This search looks for the pressure at which YNi2B2C (I4/mmm) has a density of 6.20 g/cm³, within 0.03 g/cm³. Each run uses PBE in Quantum ESPRESSO 7.5. Runs are available only at 0, 5, 10 and 15 GPa.

Run one is at 0 GPa and gives 6.10 g/cm³.

The last result was too low. The next setting was chosen on the side indicated by a known effect. That effect is that pressure raises the density. With 5 GPa, the value is 6.26 g/cm³. The settings 0 GPa and 5 GPa are neighbours. The target of 6.20 g/cm³ lies between their results. Neither result is within the tolerance. The closer one is 5 GPa, with 6.26 g/cm³. A straight line between the two results reaches the target at about 3.1 GPa.